**Finding the pressure at which NaBr (rock salt) attains a chosen lattice parameter a**

This section concerns the pressure needed for the lattice parameter a of NaBr (rock salt) to reach 5.7281 Å, within a tolerance of 0.0200 Å. I ran r2SCAN calculations in VASP at successive settings. Calculations can be carried out only at the following settings: 0, 1.5, 3 and 6 GPa.

The initial calculation at 6 GPa resulted in 5.5956 Å. It is known that pressure usually shortens the lattice parameters. As my value so far was too low, I moved to 3 GPa, where the calculation gave 5.7313 Å. The result agrees with the target within the tolerance, and the search was complete after two runs. Interpolating between the runs, exactly 5.7281 Å would be reached at about 3.07 GPa.